The question addressed here is what share of Nb replaced by Ta gives NbP (I4_1md) a lattice parameter a of 3.3261 Å, to within 0.0006 Å. Each step is a calculation with PET-MAD-S 1.6+D3(BJ), carried out in UPET 0.3.1. The available settings are limited to 0, 25, 50, 75 and 100 %.

Starting at 25 %, the value obtained is 3.3228 Å.

This is too low, and a single run does not show which direction to take, so a second run is made at 50 %. It gives 3.3197 Å.

The result moved further from the target. A run on the opposite side, at 0 %, gives 3.3265 Å.

This is within the tolerance of the target, so the search ends here.

An interpolation between the calculated points places exactly 3.3261 Å at about 2.7 %.